# Setting the strain normal to the plane of Hf2TiNbN4 (Pmn2_1) by biaxial strain in the (001) plane

This memo records a search for the biaxial strain in the (001) plane at which Hf2TiNbN4 (Pmn2_1) has a strain normal to the plane of −1.1 %, within 0.1 %, using PBE in VASP. Runs are available only at the following settings: -2, -1, +1 and +2 %.

At +1 %, the first result is −0.5 %. Value so far: too high. Known behaviour: a crystal that is stretched in a plane usually gets thinner across it. Next setting: +2 %, result −1.1 %. This is within tolerance of the target, and the search ends.